Using GPAW at the MS2 level, I search 10 crystals that contain tellurium for a band gap of 3.45 eV, with a tolerance of 0.10 eV, calculating one candidate at a time. The geometries come from an earlier relaxation with PBEsol, not from the method used for the properties. Each candidate's mean atomic mass is known in advance, as listed in the following table.

```
candidate          mean atomic mass (u)
InCuTeO (Pmm2)                    80.49
ZnCd2Te3 (I-4m2)                 112.17
KNaLi2Te2 (Pmma)                  55.19
Zn6Be2TeSeS6 (Pm)                 50.58
Mg6TeSeS4 (P3)                    40.05
CrTe (NiAs type)                  89.80
TeSe (P4/mmm)                    103.29
FeTeS (Pmn2_1)                    71.83
CdHgTeSe (R3m)                   129.89
NaPTeSe (P3m1)                    65.13
```

Earlier results for crystals that contain tellurium show that those with a higher mean atomic mass mostly have a smaller band gap. I use this trend to guide the choice of the next candidate.

A first calculation for Zn6Be2TeSeS6 yields 1.27 eV. Too low. A crystal with a lower mean atomic mass comes next, namely Mg6TeSeS4 at 40.05 u, which gives 3.39 eV. The value agrees with 3.45 eV within the tolerance, so this crystal is the answer to the search.